Which pressure puts the lattice parameter c of MgZn2SeS2 (P3m1) at 9.62 Å, allowing 0.01 Å either way? Runs with PBE in VASP provide the answer. Runs were possible at a fixed set of values, namely 0, 1, 2, 3 and 4 GPa.

We start at 0 GPa. The result is 9.76 Å. So far the value is too high. Physics tells us that pressure usually shortens the lattice parameters. That points the search toward 1 GPa. The run there gives 9.71 Å. A linear estimate from the last two runs puts the target near 2.8 GPa. We run at 3 GPa, the nearest setting. The result is 9.62 Å. It lies within the tolerance of the target. No further run is needed.